### Which strain along [001] under uniaxial stress gives ZnCd3Te2Se2 (Cm) the band gap we want

The task is to find the strain along [001] under uniaxial stress at which ZnCd3Te2Se2 (Cm) has a band gap of 0.507 eV, within 0.005 eV. I use LDA calculations in CP2K 2026.2 for it. I can run the calculations at -3, -2, -1 and 0 % and at no other settings.

I start at 0 % and get 0.402 eV. A value below the target came from the very first run, which used an extreme setting. Only the settings on the opposite side are left, and −2 % is tried next, giving 0.477 eV.

Drawing a straight line through the last two results, I expect the target near −2.8 %. I run the nearest available setting, −3 %, and get 0.509 eV. That is within the tolerance, and the search stops here.